Locating a target effective hole mass within a set of crystals that contain scandium

The aim was to identify, among 11 crystals that contain scandium, a crystal whose effective hole mass is 1.58 mₑ to within 0.05 mₑ, with each candidate calculated in turn by GLLB-SC in GPAW. The crystal structures used in these calculations had previously been relaxed at the PBEsol level.

Table entries below give the minimum direct gap of each candidate as known from earlier calculations.

| candidate | structure | minimum direct gap (eV) |
|---|---|---|
| YScGaInN4 | P2/m | 0.93 |
| Sc2AlN3 | C2/m | 2.26 |
| ScAlN2 | P4/mmm | 2.25 |
| ScTa2AlO8 | P2 | 6.49 |
| Sc2GaN3 | P-3m1 | 3.43 |
| ScAl2BiO6 | I-42m | 4.91 |
| ScAlN2 | R-3m | 3.99 |
| Sc3InN4 | Cmmm | 2.36 |
| ScAl3N4 | C2/m | 4.45 |
| ScTlMo2O8 | P-3m1 | 5.34 |
| MgScSe2I | I-4m2 | 3.78 |

Since earlier results for crystals that contain scandium show that a larger minimum direct gap mostly goes with a larger effective hole mass, the candidates are chosen with this in mind.

We began with ScAlN2 (P4/mmm), whose effective hole mass comes out as 0.43 mₑ.

With the result below the target, we turned to ScAl2BiO6, whose minimum direct gap of 4.91 eV is larger, and found 1.04 mₑ.

As the result is too low, ScTa2AlO8 was taken next because of its larger minimum direct gap, 6.49 eV, and it gives 2.80 mₑ.

On a linear estimate, the target should be met at a minimum direct gap near 5.39 eV. ScTlMo2O8, with a minimum direct gap of 5.34 eV, is the nearest of the remaining crystals and gives 1.61 mₑ.

This crystal is therefore the one that was looked for, and the search ends after four runs.